Goal: a shear modulus of 44.6 GPa, within 4.0 GPa, among 15 crystals of space group P3m1. Candidates are run singly with PET-OMat-S in UPET 0.3.1.

For each candidate, the volume per atom is available from earlier calculations. The values are as follows.

```
candidate    volume per atom (Å³)
InAuPd2                     17.84
W4Mo3N7                     10.29
VGaSiC                      15.07
Al2Ga3In3P8                 22.90
Ni3CuAg2                    13.36
Ge5Sn2C                     23.91
Al6SbAs5                    24.60
Ti2CoCuSn2                  17.12
SiSn2Pb5                    38.43
In3As2P                     28.57
AlGa2InSb4                  31.73
Si5Sn3                      25.57
AlB2PN2                      9.61
ZrVN2                       10.51
CuAgRh                      14.58
```

The choice is guided by earlier results for crystals of space group P3m1: where the volume per atom is larger, the shear modulus is mostly lower.

ZrVN2 is calculated first and gives 117.9 GPa. The value is too high. In3As2P, whose volume per atom is larger at 28.57 Å³, gives 27.7 GPa. A straight-line estimate gives a volume per atom of about 25.19 Å³. Of the remaining candidates, Si5Sn3 at 25.57 Å³ is nearest. Result: 28.7 GPa. The result is below target. Next is Ge5Sn2C, with a smaller volume per atom of 23.91 Å³, giving 25.5 GPa. Ge5Sn2C shifted the value the wrong way. Volume per atom does not account for everything here. To raise the value, Ti2CoCuSn2 (volume per atom 17.12 Å³, so smaller) is tried: 43.0 GPa. The target is met within the tolerance, and this crystal ends the search.